## Adjusting biaxial strain in the (0001) plane to reach a target mean nearest-neighbour distance in ZnSe (wurtzite)

We want the biaxial strain in the (0001) plane at which ZnSe (wurtzite) has a mean nearest-neighbour distance of 2.4490 Å, with a tolerance of 0.0008 Å. Each run is a PBEsol+D3 calculation in SIESTA 5.4.2. Only the following settings can be used in a run: 0, +1, +2 and +3 %.

Run 1 is at 0 % and gives 2.4402 Å. At this point the result is too low. It is known that stretching a crystal usually moves its atoms apart. Applying this, the next setting is +2 %, and the run gives 2.4539 Å. The linear estimate from the last two runs is about +1.3 %. At +1 %, the nearest available setting, the result is 2.4494 Å. The result meets the target of 2.4490 Å within the tolerance. The search stops here.